This section searches 14 crystals that contain gallium for a formation energy of -2.829 eV/atom, with a tolerance of 0.100 eV/atom. We compute the formation energy of one candidate after another with PBE in CP2K. Earlier calculations give the mean nearest-neighbour distance of each candidate, as the following table lists.

| candidate | structure | mean nearest-neighbour distance (Å) |
|---|---|---|
| Y2VGaO7 | Cm | 1.86 |
| Ga2InSb2As | Imm2 | 2.60 |
| ScGaIn2O6 | R3 | 2.08 |
| Sc2AlGaO6 | Cm | 1.91 |
| TaGaC2 | P6_3mc | 2.03 |
| Al5GaP6 | P31m | 2.38 |
| Sc2GaN3 | P-3m1 | 2.21 |
| Sc2GaInO6 | P-6m2 | 2.06 |
| Ga4As3P | P-43m | 2.45 |
| CaGaSiH | P3m1 | 2.09 |
| Ga5InAs3P3 | P31m | 2.44 |
| SrAl2Ga2 | Imm2 | 2.77 |
| ScAlGaN3 | P3m1 | 2.13 |
| Al2GaCo2 | P3m1 | 2.42 |

Earlier results for crystals that contain gallium show that those with a larger mean nearest-neighbour distance mostly have a higher formation energy. This guides the choice of candidates.

For TaGaC2, our first candidate, the calculation yields 0.217 eV/atom. We are above the target and move to Y2VGaO7, whose mean nearest-neighbour distance of 1.86 Å is smaller. This gives -2.853 eV/atom. The crystal therefore satisfies the condition, and the search stops here.